We look for the biaxial strain in the (001) plane that brings the volume per atom of Ru2Bi2O7 (Fd-3m) to 12.05 Å³ within 0.01 Å³, using LDA in VASP 6.6.1. Only -1, -0.5, 0, +0.5 and +1 % are available as settings for the runs.

A first run at 0 % returns 11.98 Å³.

The current result is too low. We use the fact that stretching a crystal usually gives it more volume and choose +0.5 % as the next setting. This run gives 12.05 Å³. The result meets the target 12.05 Å³ within the tolerance, and we stop here after two runs.